The question is which of 13 crystals of space group P4/mmm has a net spin moment per atom within 0.070 μB of 1.699 μB. Calculations with PBE in SIESTA 5.4.2 are made for one candidate after another. The structures were not relaxed at the level used here. They were relaxed beforehand with PBEsol. Earlier calculations provide the density of states near the Fermi level of the candidates. The following table summarises them.

| candidate | DOS within 0.2 eV of the Fermi level (states/eV per atom) |
|---|---|
| Ga2FeCo | 0.73 |
| Al2CoRh | 0.34 |
| Ti2MnFe | 0.59 |
| MnNi6Pt | 1.43 |
| Fe6CoPt | 0.56 |
| BaCaCr2O6 | 0.67 |
| BaTi3O6 | 0.36 |
| Mn6GeSnC2 | 0.73 |
| Fe2CoPd | 0.67 |
| AlRuBi2O6 | 0.36 |
| Sr2TiRuO6 | 0.35 |
| FePt2Mo | 0.61 |
| FePd | 0.64 |

Earlier results for crystals of space group P4/mmm show that those with a higher density of states near the Fermi level mostly have a larger net spin moment per atom. This guides the choice of candidates.

1. The first candidate is Fe2CoPd. Its net spin moment per atom comes out as 1.925 μB.
2. Since the result is too high, Ti2MnFe is chosen next for its lower density of states near the Fermi level of 0.59 states/eV per atom. It yields 0.136 μB.
3. Since the result is too low, FePd is chosen next for its higher density of states near the Fermi level of 0.64 states/eV per atom. It yields 1.650 μB.

This value is within the tolerance. The search thus ends after three runs with this crystal.